**Locating a crystal with a set transverse speed of sound among crystals that contain silicon**

Which of 11 crystals that contain silicon has a transverse speed of sound of 2.78 km/s, within 0.10 km/s? Candidates are run in turn with MACE-MPA-0+D3(BJ) in MACE 0.3.16.

Starting point: volume per atom per candidate, from earlier calculations.

| candidate | structure | volume per atom (Å³) |
|---|---|---|
| SiSnC2 | P-4m2 | 12.981 |
| Sc2SiGeO7 | Cm | 12.130 |
| Mg2SiGeO6 | R3 | 9.337 |
| Si3Ge3N8 | R3 | 10.533 |
| Zr5SiN8 | R-3m | 12.592 |
| SnSiO4 | I-4 | 17.761 |
| AlSiCN | P3m1 | 10.358 |
| ZnIn6SiN8 | Pm | 14.626 |
| Be2SiGeP4 | I-4 | 16.563 |
| ZrSi3O8 | P2/m | 9.078 |
| Hf2SiSnO8 | I-4m2 | 12.108 |

Earlier results for crystals that contain silicon show that those with a larger volume per atom mostly have a lower transverse speed of sound. This guides the choice of candidates.

First candidate: ZrSi3O8. Calculated transverse speed of sound: 5.92 km/s.

Too high. Moving to a larger volume per atom, ZnIn6SiN8 (14.626 Å³) is calculated and yields 2.74 km/s.

This crystal meets the target, and no further candidates need to be checked.